# Finding a crystal with a set maximum zone-centre phonon frequency without LO shift among crystals of four elements

Which of these 12 crystals of four elements has a maximum zone-centre phonon frequency without LO shift of 446 cm⁻¹, within 20 cm⁻¹? To answer that, the candidates were calculated one at a time with SevenNet-l3i5 in SevenNet. The table below lists the mean nearest-neighbour distance for each candidate, as known from earlier calculations.

```
candidate            mean nearest-neighbour distance (Å)
TiWSi2Ge2 (C2)                                    2.5736
ZrCrAgTe4 (P2/m)                                  2.8279
Sr3Zr2PbO9 (P4/mmm)                               2.2771
HfTi2Pb3S9 (Cmmm)                                 2.4982
Pd2Pt2SiGe (Pmmm)                                 2.4906
Li2TaSbO6 (P4/m)                                  2.0648
GaPb2BiO6 (Fm-3m)                                 2.1873
Zr3AlMo2N6 (P3m1)                                 2.2090
Li2NbPO6 (R3)                                     1.8273
Ba2RuSnO6 (P4/mmm)                                2.2262
Rb6AlInO6 (Cm)                                    2.2940
MgBeGe2As4 (I-4)                                  2.3759
```

The choice is guided by earlier results for crystals of four elements: in those, a larger mean nearest-neighbour distance mostly came with a lower maximum zone-centre phonon frequency without LO shift.

The first candidate is Pd2Pt2SiGe, and its maximum zone-centre phonon frequency without LO shift comes out at 339 cm⁻¹. Since the value falls short, the next candidate is MgBeGe2As4, whose mean nearest-neighbour distance of 2.3759 Å is smaller. The result is 450 cm⁻¹. That is close enough to 446 cm⁻¹, so the search stops with this crystal.